# Tuning the density of TiSnS4 (P3m1) by biaxial strain in the (0001) plane

Which biaxial strain in the (0001) plane gives TiSnS4 (P3m1) a density of 3.990 g/cm³, within 0.010 g/cm³? Runs with PBE+D3(BJ) in GPAW are used to find it. Runs are available only at -2, -1, 0, +1 and +2 %.

The first setting is 0 %. It gives 3.963 g/cm³.

The last result was too low. The next setting was chosen on the side indicated by a known effect. That effect is that stretching a crystal usually lowers its density. With -1 %, the value is 4.020 g/cm³. The result for -1 % lies on one side of 3.990 g/cm³, and the result for 0 % lies on the other. No setting lies between -1 % and 0 %. Neither result is close enough. The nearer result belongs to 0 % and is 3.963 g/cm³. A linear estimate for the target setting is about -0.5 %.